**Dependence of the minimum direct gap of Ca4SbPO (I4mm) on biaxial strain in the (001) plane**

The aim is to find the biaxial strain in the (001) plane for which Ca4SbPO (I4mm) has a minimum direct gap of 1.255 eV, to within 0.004 eV. Calculations with PBEsol, carried out in ABINIT 10.8.3, serve this purpose. For this purpose, computations are limited to the values -0.8, 0, +0.8 and +1.6 %.

An initial calculation at 0 % yields 1.228 eV. The value falls short of the target, but one run gives no indication of the direction to take. A second run at +1.6 % gives 1.283 eV. According to a linear estimate from the last two runs, the target lies at about +0.79 %. The calculation is carried out at +0.8 %, the nearest available setting, and produces 1.256 eV. The target is thereby reached within the tolerance, and the search closes after three runs.